An electron affinity of 3.92 eV, within 0.07 eV, is to be found among 10 films with (010) faces. Calculations with LDA in VASP are carried out for one candidate at a time. The crystal structures had been relaxed beforehand with r2SCAN. Values of the band gap are available from earlier calculations for all candidates and are summarised in the following table.

```
candidate          crystal structure    film  band gap (eV)
PbF2(010)                       Pnma   3.9 Å            4.6
PbSO3(010)                    P2_1/m  10.6 Å            3.0
Ag2S3(010)                      Fdd2  12.3 Å            1.3
Cd3Te2Se(010)                   Imm2  20.2 Å            0.7
AlGa2As3(010)                 Cmc2_1  10.4 Å            1.1
ZnCu2GeSe2S2(010)             Pmn2_1  13.2 Å            0.6
Au2O3(010)                      Fdd2  12.8 Å            0.2
YScInN3(010)                    Imm2   9.4 Å            1.2
Ge2BiSbTe5(010)                   Cm   9.1 Å            0.2
AlGa3PN3(010)                     Cm   8.3 Å            1.2
```

The selection makes use of the observation, from earlier results for films with (010) faces, that a larger band gap is mostly accompanied by a smaller electron affinity.

The first candidate is Cd3Te2Se(010), for which an electron affinity of 4.78 eV is obtained. To lower the result, a crystal with a larger band gap is required, and Ag2S3(010), with 1.3 eV, is selected. It gives 4.27 eV. A crystal with a larger band gap is needed because the last value is too high. The choice falls on PbSO3(010) (band gap 3.0 eV), which gives 3.44 eV. It is expected, on the evidence of the completed runs and of the search rule, that the wanted crystal has a band gap between 1.3 eV and 3.0 eV. No untried candidate is found in this interval, so the search ends here. Of the crystals computed, Ag2S3(010) came closest, with 4.27 eV.